The task was to identify, among 13 crystals of space group P-6m2, a crystal with a minimum direct gap of 2.03 eV ± 0.06 eV. I calculated candidates one by one using PBEsol in VASP. I start from the mean nearest-neighbour distance of the candidates, which earlier calculations have already determined. The values are listed below.

| candidate | mean nearest-neighbour distance (Å) |
|---|---|
| CsSr2AsI2 | 3.346 |
| KSr2AsCl2 | 3.100 |
| MgZnO2 | 2.006 |
| KSr2AsI2 | 3.281 |
| HfGaN2F | 1.966 |
| KCaLuH6 | 2.229 |
| Al5GaN6 | 1.906 |
| KSr2AsBr2 | 3.171 |
| Y5GaN6 | 2.249 |
| KZnP | 2.701 |
| K2Be2SbAs | 2.708 |
| Sc2GaInS6 | 2.484 |
| Ca4Sb2Se | 2.958 |

Among crystals of space group P-6m2, earlier results indicate that a larger mean nearest-neighbour distance usually comes with a smaller minimum direct gap. This tells me which candidate to try. I started with KZnP and obtained 0.93 eV. To bring the value up, I picked Al5GaN6, with a smaller mean nearest-neighbour distance (1.906 Å), and got 2.61 eV. Linear estimate: mean nearest-neighbour distance of about 2.180 Å. Nearest remaining candidate: KCaLuH6, 2.229 Å. Result: 2.06 eV. For KCaLuH6 I obtained 2.06 eV, which meets the target. In total I needed three runs.